The task is to find, among 8 crystals of space group P6_3mc that contain selenium, a crystal whose density is 5.80 g/cm³ within 0.06 g/cm³. Each candidate is calculated in turn with rev-vdW-DF2, using VASP 6.6.1.

Each candidate comes with its mean atomic mass, which is already known:

```
candidate	mean atomic mass (u)
GeSeS	61.22
PbSe	143.09
SnSe2	92.22
GeSe	75.80
SnSe	98.84
GaSe	74.35
BiSeCl	107.80
SnTeSe	108.43
```

Earlier results hold a useful trend for crystals of space group P6_3mc that contain selenium. Their densities mostly rise with their mean atomic masses, so a higher mean atomic mass points to a higher density, and this guides the choice.

The first candidate is PbSe, with a density of 7.43 g/cm³. Too high, so we move to a lower mean atomic mass. For SnSe2, with 92.22 u, the result is 5.83 g/cm³. That meets the tolerance. The search ends here after two runs.